Among 8 crystals of space group P-3m1 that contain bismuth, one is sought whose band gap equals 0.20 eV to within 0.04 eV. Calculations with r2SCAN in VASP are made for a single candidate at a time. Prior to these calculations, all structures had been relaxed using PBE. Each candidate's mean atomic mass is known beforehand and is given in the table below.

```
candidate,mean atomic mass (u)
Sn3Bi2,154.8
Cs4BiSbCl12,71.5
Ba6Bi2PN,128.7
Cs4NbBiCl12,69.9
BaSrIn4Bi4,152.0
MnNiBi2,132.9
LaAl2BiO6,49.8
Mg3Bi2,98.2
```

Among crystals of space group P-3m1 that contain bismuth, a higher mean atomic mass has mostly gone with a smaller band gap in earlier results. This trend is used to choose which candidate to try.

The search starts with Cs4NbBiCl12, which gives 1.01 eV.

This is too high, so a crystal with a higher mean atomic mass comes next: Ba6Bi2PN, whose mean atomic mass is 128.7 u. It gives 0.83 eV.

Since the result is above the target, BaSrIn4Bi4 is chosen next for its higher mean atomic mass of 152.0 u. Its result is 0.22 eV.

This crystal is therefore the one being looked for.